Among 12 crystals of space group P6/mmm that contain fluorine, one with a density of 5.364 g/cm³, within 0.200 g/cm³, is sought. Calculations with PBE in VASP are run one candidate at a time.

The mean atomic mass is known for all candidates. It is listed below.

```
candidate  mean atomic mass (u)
TiCuF4                       31
La4LuF3                      98
Be4Br3F2                     35
Ge5F                         64
Si2NF2                       22
AlClF2                       25
TaAl2F                       63
NiF                          39
HfTa4F                      154
NaF2                         20
Y2SiF2                       49
Lu3Y2F                      120
```

Among crystals of space group P6/mmm that contain fluorine, a higher mean atomic mass mostly goes with a higher density. This follows from earlier results and guides the search.

1. For TiCuF4, the first candidate, the calculated density is 4.940 g/cm³.
2. This is too low, so the next candidate has a higher mean atomic mass: Be4Br3F2, with 35 u. It gives 2.041 g/cm³.
3. Be4Br3F2 does not follow the rule of thumb. Its result lies further from the target, which shows that the mean atomic mass is not all that counts. The search continues. Since the value is too low, we move to a higher mean atomic mass. The candidate is Ge5F (64 u), which gives 6.104 g/cm³.
4. The last two results, on a straight line, put the target near 59 u in mean atomic mass. The nearest remaining candidate, TaAl2F (63 u), gives 5.249 g/cm³.

This matches the target of 5.364 g/cm³. The search stops with this crystal.